# Tuning the ionisation energy of Bi2Sb4Te9 (single layer) by share of Te replaced by Se

At which share of Te replaced by Se does the ionisation energy of Bi2Sb4Te9 (single layer) reach 5.361 eV, within 0.020 eV? Calculations with r2SCAN in the unnamed plane-wave code answer this. Runs are available only at 0, 33.3, 88.9 and 100 %.

A first calculation at 100 % yields 5.722 eV.

The starting setting lay at the limit of the range, and its value exceeded the target. All remaining candidates lay on one side of it. 33.3 % was tried next and gave 5.355 eV.

The target of 5.361 eV is met within the tolerance, and the search is complete.